## A search over the strain along [0001] under uniaxial stress for the maximum zone-centre phonon frequency without LO shift of Zn (hcp)

At which strain along [0001] under uniaxial stress does the maximum zone-centre phonon frequency without LO shift of Zn (hcp) come to 139.3 cm⁻¹, within 1.0 cm⁻¹? This is determined here with r2SCAN calculations carried out in the unnamed plane-wave code. It should be kept in mind that the runs are restricted to the settings -2, -1, 0, +1 and +2 %.

Starting at 0 %, the calculation returns 146.7 cm⁻¹.

The value lies above the target. Since one run alone does not indicate the direction to take, a second calculation is done at -2 %, which gives 161.9 cm⁻¹.

A straight line through the last two results reaches the target at about +1.0 %. The nearest available setting is +1 %, which gives 139.9 cm⁻¹.

The value now agrees with the target of 139.3 cm⁻¹ within the tolerance, and the search is complete after three runs.